Tuning the strain normal to the plane of CsSnI2Br (P4/mmm) by biaxial strain in the (001) plane

At which biaxial strain in the (001) plane does the strain normal to the plane of CsSnI2Br (P4/mmm) reach 0.437 %, within 0.040 %? This was determined by r2SCAN calculations in VASP 6.6.1. Calculations are available only at -1.5, -0.75, +0.75 and +1.5 %.

The first run, at +1.5 %, gives -0.425 %. So far the value is too low. It is known that a crystal that is stretched in a plane usually gets thinner across it. The search therefore continues with +0.75 %, and the result is -0.219 %. According to a straight line through the last two values, the target should be met at roughly -1.64 %. The run at -1.5 %, the nearest setting available, gives 0.463 %. The result is within the tolerance, so no further runs are needed. The search required three runs in total.

The runs described above are listed below in the order in which they were carried out.

```
strain (%)  normal strain (%)
1.5                    -0.425
0.75                   -0.219
-1.5                    0.463
```